**Search for the strain along [100] under uniaxial stress that sets the transverse strain of GaInO3 (Cmc2_1)**

The aim is to find the strain along [100] under uniaxial stress at which GaInO3 (Cmc2_1) has a transverse strain of 0.7 %, within 0.1 %. The transverse strain is calculated with r2SCAN+D3(BJ) in the unnamed code. Calculations are available only at -1.5, -0.75, +0.75 and +1.5 %.

We start at +1.5 %, which gives -0.8 %.

Given that a crystal that is stretched in one direction usually shrinks across it and that the present value is too low, the next run uses +0.75 %. Its result is -0.4 %.

Drawing a straight line through the last two results gives about -1.31 % for the target. We use -1.5 %, the nearest available setting, and obtain 0.7 %.

The target value 0.7 % is reached within the tolerance, which ends the search.